### Searching crystals that contain magnesium for a specified formation energy

The aim is to identify, among 8 crystals that contain magnesium, a crystal whose formation energy is -0.5907 eV/atom within 0.0500 eV/atom. Candidates are calculated sequentially with PBEsol, using VASP. The table below lists the volume per atom of each candidate, taken from earlier calculations.

| candidate | volume per atom (Å³) |
|---|---|
| Na2MgGeO4 (Pmm2) | 10.41 |
| Mg3Zn2CuO6 (Cm) | 11.76 |
| Mg2Pt3O8 (R-3m) | 11.71 |
| Mg2Cd3Te5 (Imm2) | 33.88 |
| Mg6P3Br2Cl (R32) | 23.61 |
| MgCdHg2Te4 (Pc) | 34.23 |
| MgCuSe2 (Pmn2_1) | 22.86 |
| MgTiIn2S6 (R3) | 20.33 |

For crystals that contain magnesium, earlier results indicate that the formation energy is mostly higher where the volume per atom is larger. This trend is used to select the next candidate. The first candidate is MgTiIn2S6, with a calculated formation energy of -0.9295 eV/atom. With the value too low, the next choice is Mg6P3Br2Cl, whose volume per atom of 23.61 Å³ is larger. The calculation gives -0.8259 eV/atom. Joining the two latest results by a straight line gives a volume per atom of roughly 31.06 Å³ for the target. Among those left, Mg2Cd3Te5, with 33.88 Å³, lies nearest. Its result is -0.5533 eV/atom. The result agrees with the target of -0.5907 eV/atom within the tolerance, and this crystal is therefore the one that was sought.